Search among sheets that contain bismuth for a given effective hole mass

The question is which of 12 sheets that contain bismuth reaches an effective hole mass of 0.789 mₑ, with a tolerance of 0.040 mₑ. Candidates are calculated individually with rev-vdW-DF2 in VASP.

Earlier calculations give the band gap for every candidate, as shown in the following table.

| candidate | form | band gap (eV) |
|---|---|---|
| Bi3SbTe6 | 2 layers | 0.482 |
| AgBiP2Se6 | single layer | 1.364 |
| BiSb3Te5Se | 2 layers | 0.365 |
| PbBi2Se4 | 2 layers | 0.465 |
| BiIO | 2 layers | 1.494 |
| Bi2Sb2Te5S | 2 layers | 0.416 |
| BiTeCl | single layer | 1.784 |
| BiBr3 | single layer | 2.923 |
| BiSb5Te9 | 2 layers | 0.392 |
| BiClO | 2 layers | 2.639 |
| Sn2BiSb3Te8 | 2 layers | 0.381 |
| ScGeBiTe4 | single layer | 0.908 |

The choice is guided by earlier results for sheets that contain bismuth: a larger effective hole mass is mostly found where the band gap is larger.

BiBr3 is calculated first and gives 2.444 mₑ. The value exceeds the target, so the search moves to a smaller band gap. Bi3SbTe6, at 0.482 eV, gives 0.258 mₑ. Joining the two most recent results by a straight line indicates a band gap of about 1.075 eV. Among those left, ScGeBiTe4 (0.908 eV) lies nearest and gives 0.410 mₑ. On a linear estimate, the target corresponds to a band gap of about 1.970 eV. Among the candidates not yet tried, BiTeCl is closest with 1.784 eV. Its result is 0.431 mₑ. The value falls short of the target, so the search moves to a larger band gap. BiClO, at 2.639 eV, gives 0.761 mₑ. With this result the target of 0.789 mₑ is met, and the search stops after five runs.